Calculations with LDA in SIESTA were run on one candidate at a time to find which of 14 crystals of space group R-3c that contain oxygen had a lattice parameter a of 5.5739 Å, within 0.0400 Å.

The table below gives the known mean atomic mass of each candidate.

```
candidate  mean atomic mass (u)
Zr3O                      72.42
ScInO3                    41.55
YScO3                     36.37
ZnCO3                     25.08
CdGeO3                    46.61
Al2O3                     20.39
SO3                       20.01
Ga2O3                     37.49
LiWO3                     47.76
ZnGeO3                    37.20
InFeO3                    43.73
CdCO3                     34.48
LiNbO3                    29.57
Sc2O3                     27.58
```

In earlier results for crystals of space group R-3c that contain oxygen, a larger lattice parameter a was mostly found where the mean atomic mass was higher. This trend guided the search.

The first candidate was SO3, with a lattice parameter a of 4.3198 Å. Since the last result fell short of the target, Zr3O was tried next, as its mean atomic mass of 72.42 u was higher. It gave 5.5562 Å. With a result within the tolerance around the target of 5.5739 Å, this crystal was taken as the match after two runs.